A band gap of 1.40 eV, within 0.30 eV, is to be found among 11 crystals that contain beryllium. Calculations with LDA in the unnamed code are carried out for one candidate at a time. The following table gives the mean atomic mass of the candidates, which is available before any calculation is made.

| candidate | mean atomic mass (u) |
|---|---|
| Ta2Be (I4/mcm) | 123.64 |
| BeS (rock salt) | 20.54 |
| BeSO4 (I-4) | 17.51 |
| Be3N2 (Ia-3) | 11.01 |
| BeH2 (Ibam) | 3.68 |
| Zn7BeO8 (Cm) | 37.17 |
| BeTe (Imm2) | 68.31 |
| BeS (zinc blende) | 20.54 |
| BeAu (P2_13) | 102.99 |
| BeO (wurtzite) | 12.51 |
| BeCo (CsCl type) | 33.97 |

For crystals that contain beryllium, a higher mean atomic mass has mostly been found to go with a smaller band gap in earlier results, and the choice of the next candidate is guided accordingly.

For the first candidate, Be3N2, the calculation gives 3.32 eV.

This result is too high, so a crystal with a higher mean atomic mass is taken next: Zn7BeO8, with a mean atomic mass of 37.17 u. It gives 1.20 eV.

This crystal is therefore the one that was sought, and the search ends.